Among 13 crystals that contain silicon, which has a band gap of 4.24 eV, within 0.20 eV? To find out, we calculated the band gap of one candidate at a time with PBEsol+D3(BJ) in GPAW. The geometries entering these calculations come from a prior relaxation with r2SCAN. Before the search, the mean atomic mass of each candidate was already available. It is listed below.

| candidate | structure | mean atomic mass (u) |
|---|---|---|
| SiGe2SnO8 | Pmmm | 35.0 |
| Si3Ge3SnC | Pmm2 | 54.1 |
| Si4GeSn3 | P3m1 | 67.6 |
| CaZnSi2O6 | C2/c | 25.8 |
| Rb2SiF6 | Fm-3m | 34.8 |
| Cu4SiGeTe6 | Cm | 93.4 |
| ZnCdSiGeO6 | R3 | 37.4 |
| SiGeO4 | P-6m2 | 27.5 |
| MgSiO3 | Cmcm | 20.1 |
| CaMgSi2O6 | C2/c | 21.7 |
| Mg4SiSnO8 | F-43m | 26.6 |
| ZnSiCl6 | P3 | 38.3 |
| Zn4SiSnO8 | F-43m | 38.3 |

The choice is guided by earlier results for crystals that contain silicon: those with a higher mean atomic mass mostly have a smaller band gap. The search begins with Si4GeSn3. Its band gap is 0.00 eV. The value lies below the target. A crystal with a lower mean atomic mass is therefore next: SiGeO4, whose mean atomic mass is 27.5 u. It gives 4.24 eV. This crystal satisfies the target of 4.24 eV, which ends the search.